## Strain along the line at right angles to a shortest lattice vector under uniaxial stress as a control parameter for the band gap of W2MoSe3S3 (single layer)

The strain along the line at right angles to a shortest lattice vector under uniaxial stress at which the band gap of W2MoSe3S3 (single layer) reaches 1.54 eV, within 0.01 eV, was determined from r2SCAN calculations performed with GPAW 26.7.0. No runs are possible at settings other than 0, +1.2, +2.4 and +3.6 %.

At 0 %, a value of 1.70 eV was obtained. The first run sat at the edge of the available settings and exceeded the target. The search therefore moved inward to +2.4 %, where the result was 1.53 eV. This result agrees with the target within the tolerance, so that no further runs were required. Interpolation between the runs places a value of exactly 1.54 eV at about +2.26 %.